Which biaxial strain in the (0001) plane brings the mean nearest-neighbour distance of Nb3MoN4 (P-6m2) to 2.179 Å within 0.001 Å? Runs with PBEsol in Quantum ESPRESSO answer this. We can only run the calculations at 0, +0.5, +1 and +1.5 %.

Starting at +1.5 % yields 2.188 Å.
The value so far is too high. Since stretching a crystal usually moves its atoms apart, the next setting is +0.5 %. It gives 2.179 Å.
The result meets the tolerance. We stop here.